The task is to locate the pressure for which the density of LiZnP (half-Heusler) equals 4.41 g/cm³, with a tolerance of 0.03 g/cm³. All runs use LDA in Quantum ESPRESSO 7.5. Calculations are available only at 0, 3, 6 and 12 GPa, so the question can be answered only for these settings.

For the first run, at 0 GPa, the value obtained is 3.91 g/cm³. As the result is too low and pressure raises the density, the search moves to 3 GPa. That run gives 4.05 g/cm³.

The last two runs, joined by a straight line, point to roughly 10.7 GPa. Since 12 GPa is the nearest setting available, it is calculated next and gives 4.41 g/cm³. With this value inside the tolerance, no further runs are needed.